So here's the problem: of 14 iron-doped crystals, which one has a change in volume per atom of −0.29 %, to within 0.07 %? We'll compute the change in volume per atom one candidate at a time, with PET-OMat-S in UPET 0.3.1. From earlier calculations, we already know the distance to the site's neighbours of each candidate:

| candidate | crystal structure | defect | mean distance to neighbours (Å) |
|---|---|---|---|
| NbCrMo2N4 | P-6m2 | Fe-doped, cell of 32 atoms | 2.1513 |
| Co3S4 | Fd-3m | Fe-doped, cell of 28 atoms | 2.2622 |
| SrCu3Sn4O12 | Im-3 | Fe-doped, cell of 40 atoms | 2.0675 |
| CuAu3 | P4/mmm | Fe-doped, cell of 32 atoms | 2.7872 |
| MgZn3Cd2O6 | P3m1 | Fe-doped, cell of 36 atoms | 2.0595 |
| ZnAl6 | R-3m | Fe-doped, cell of 28 atoms | 2.7601 |
| MnTe | NiAs type | Fe-doped, −3% biaxial strain in the (0001) plane, cell of 36 atoms | 2.7587 |
| Rh | fcc | Fe-doped, cell of 27 atoms | 2.6696 |
| TaSiC2 | P6_3mc | Fe-doped, cell of 32 atoms | 1.9921 |
| NbCr2 | cubic Laves | Fe-doped, cell of 24 atoms | 2.4619 |
| CoSbS | Pmn2_1 | Fe-doped, cell of 24 atoms | 2.3933 |
| Co9S8 | Fm-3m | Fe-doped, cell of 34 atoms | 2.3033 |
| Cs2PtI6 | Fm-3m | Fe-doped, cell of 36 atoms | 2.6936 |
| Pd | fcc | Fe-doped, cell of 27 atoms | 2.7436 |

For iron-doped crystals, the distance to the site's neighbours and the change in volume per atom have mostly moved in opposite directions in earlier results: a larger distance to the site's neighbours, a smaller change in volume per atom. That tells us where to look next.

So we try Fe-doped TaSiC2 first, and the change in volume per atom is 0.25 %.

Too high. We go to a larger distance to the site's neighbours and take Fe-doped NbCrMo2N4, whose distance to the site's neighbours is 2.1513 Å. That gives 1.11 %.

Against what the rule of thumb suggests, Fe-doped NbCrMo2N4 takes us further from the target, which shows the distance to the site's neighbours isn't the whole story. Since that's too high, we look for a larger distance to the site's neighbours. For Fe-doped Rh the distance to the site's neighbours is 2.6696 Å, and the result is −0.72 %.

Using a straight line through the two latest results, we'd want a distance to the site's neighbours of about 2.5478 Å. Among those left, Fe-doped NbCr2 is nearest at 2.4619 Å, and its result is −0.52 %.

If we draw a straight line through the last two points, the target sits at a distance to the site's neighbours near 2.2230 Å. The closest remaining candidate is Fe-doped Co3S4, at 2.2622 Å, which gives 0.19 %.

A straight line through the last two results puts the target at a distance to the site's neighbours of about 2.3972 Å. Of the crystals left, Fe-doped CoSbS comes nearest with 2.3933 Å, and it gives −0.34 %.

This is close enough to the target of −0.29 %, so the search can stop with this crystal.